**Selecting from crystals that contain sulfur by product of resistivity and mean free path**

Calculations with PBEsol in the unnamed code are used to find which of 10 crystals that contain sulfur has a product of resistivity and mean free path of 16.24 ×10⁻¹⁶ Ω m² to within 0.40 ×10⁻¹⁶ Ω m², treating one candidate at a time. Earlier calculations provide the volume per atom for every candidate. These values are given in the following table.

```
candidate        volume per atom (Å³)
NbS (WC type)                    15.2
GeS (WC type)                    18.9
TiS (P4/nmm)                     14.8
Ti2S (P6_3/mmc)                  15.5
NiS (NiAs type)                  12.7
ZrS (NiAs type)                  17.1
ScS (NiAs type)                  17.4
TaMoCS (P3m1)                    12.6
NbVCS (R3m)                      12.4
TiCuS2 (P-3m1)                   14.6
```

For crystals that contain sulfur, the product of resistivity and mean free path is mostly larger where the volume per atom is larger, according to earlier results. This relation informs the selection.

The first candidate is TiS, with a calculated product of resistivity and mean free path of 8.30 ×10⁻¹⁶ Ω m². As the value is too low, a candidate with a larger volume per atom is selected, namely GeS, with 18.9 Å³. Its result is 16.20 ×10⁻¹⁶ Ω m². This satisfies the tolerance, so the crystal is the one sought. The search required two runs in total.